To find where the in-plane stress of SiGe (P-6m2) equals -2.7 GPa within 0.3 GPa, we vary the biaxial strain in the (10-10) plane and calculate each setting with PBEsol in GPAW. We compute this quantity only at -1.5, -0.75, +0.75 and +1.5 %.

A first calculation at -0.75 % gives -1.4 GPa. With the current value too high, we turn to -1.5 %, because more stretching needs more tensile stress. This run yields -2.9 GPa. This run satisfies the tolerance and completes the search. By interpolation between the runs, the exact target of -2.7 GPa corresponds to about -1.400 %.